To find a crystal among 8 hydrogen interstitials in crystals that contain nickel whose defect formation energy equals 0.18 eV within 0.04 eV, we calculated the defect formation energy candidate by candidate using r2SCAN in the unnamed code. For each candidate, the maximum shift of a host atom obtained in earlier calculations is given in the table below.

```
candidate  crystal structure                                                                      defect  max. shift of a host atom (Å)
Ni                      R-3m                                            H interstitial, cell of 28 atoms                            0.0
CoNiSi4               P4/mmm                                            H interstitial, cell of 25 atoms                            0.2
NiBi               NiAs type                                            H interstitial, cell of 33 atoms                            0.2
CaZnNiP2               I-4m2                                            H interstitial, cell of 26 atoms                            0.3
NiSi                   P2_13                                            H interstitial, cell of 33 atoms                            0.1
AlNi                    R-3m  H interstitial, +1.6% biaxial strain in the (0001) plane, cell of 33 atoms                            0.1
Ni8Ge                 I4/mmm                                            H interstitial, cell of 28 atoms                            0.0
VNi3                  I4/mmm                                            H interstitial, cell of 37 atoms                            0.1
```

The choice of candidates was guided by earlier results for hydrogen interstitials in crystals that contain nickel, in which a larger maximum shift of a host atom mostly goes together with a higher defect formation energy. The search started with the H interstitial in AlNi, whose defect formation energy comes out as 0.23 eV. The value exceeds the target, and we therefore selected the H interstitial in Ni, whose maximum shift of a host atom of 0.0 Å is smaller. Its calculation gives 0.20 eV. This candidate is accordingly the crystal in question, which brought the search to an end.